Search among crystals of space group C2/m for a chosen formation energy

We searched 10 crystals of space group C2/m for one with a formation energy of -0.45 eV/atom, to within 0.06 eV/atom. Candidates were calculated one after the other with PBE in CP2K. The mean atomic mass of every candidate is known in advance and is listed below.

```
candidate   mean atomic mass (u)
NaCo2AgO4                  39.09
BaSi2O5                    34.19
Hf2W3Si10                  79.29
Zr5HfN6                    59.89
TiPt2SnS8                  67.77
Li3Al2Bi2                  70.39
WMo3N4                     65.96
WP2                        81.93
Y9Sc2InN12                 48.87
NaAg4Cl5                   63.17
```

The choice is guided by earlier results for crystals of space group C2/m: those with a higher mean atomic mass mostly also have a higher formation energy.

1. Starting with Li3Al2Bi2, we obtain a formation energy of -0.20 eV/atom.
2. Too high a value calls for a lower mean atomic mass. The next candidate is WMo3N4, at 65.96 u, and it gives -0.43 eV/atom.

This crystal is the one we were looking for, and the search ends here.